Goal: a maximum zone-centre phonon frequency without LO shift of 411.2 cm⁻¹, within 20.0 cm⁻¹, among 11 crystals of space group Imm2. Candidates are calculated singly with r2SCAN in the unnamed code. Before the search, the bulk modulus of each candidate is known from previous calculations, as listed below.

<table>
<tr><th>candidate</th><th>bulk modulus (GPa)</th></tr>
<tr><td>AlGaInP3</td><td>81</td></tr>
<tr><td>YSc2In2N5</td><td>190</td></tr>
<tr><td>GaIn2Sb3</td><td>46</td></tr>
<tr><td>ScGa2N3</td><td>175</td></tr>
<tr><td>NbMoN2</td><td>349</td></tr>
<tr><td>LuYAl2O6</td><td>209</td></tr>
<tr><td>VWN2</td><td>379</td></tr>
<tr><td>VMoN2</td><td>365</td></tr>
<tr><td>Al3AsP2</td><td>85</td></tr>
<tr><td>TaNbBi2</td><td>121</td></tr>
<tr><td>In3As2P</td><td>61</td></tr>
</table>

Earlier results hold a useful trend for crystals of space group Imm2. Their maximum zone-centre phonon frequencies without LO shift mostly rise with their bulk moduli, so a higher bulk modulus points to a higher maximum zone-centre phonon frequency without LO shift, and this guides the choice.

For the first candidate, Al3AsP2, the result is 436.4 cm⁻¹.

The result is too high. With a lower bulk modulus of 61 GPa, In3As2P is next and gives 310.3 cm⁻¹.

Linear estimate for the bulk modulus: about 80 GPa. The nearest remaining candidate, AlGaInP3 at 81 GPa, gives 433.6 cm⁻¹.

The search ends without a match. From the results so far and the rule that guided the search, the wanted crystal should have a bulk modulus between 61 GPa and 81 GPa. None of the untried candidates falls in that range. The closest result is that of AlGaInP3, with 433.6 cm⁻¹.